## The mean nearest-neighbour distance of HfPtTe2Se2 (single layer) as a function of the biaxial strain in its plane

At which biaxial strain in its plane does the mean nearest-neighbour distance of HfPtTe2Se2 (single layer) reach 2.6063 Å, within 0.0005 Å? We answer this with PET-OMAD-S calculations in UPET. The calculations are limited to a fixed set of settings, namely -1.5, -0.75, 0, +0.75 and +1.5 %.

The search begins at 0 %, with a result of 2.6014 Å. So far the value is too low. Since stretching a crystal usually moves its atoms apart, the next run moves to the side that this points to, with +1.5 %, and gives 2.6063 Å. This is close enough to the target of 2.6063 Å, within the tolerance, and the search ends after two runs.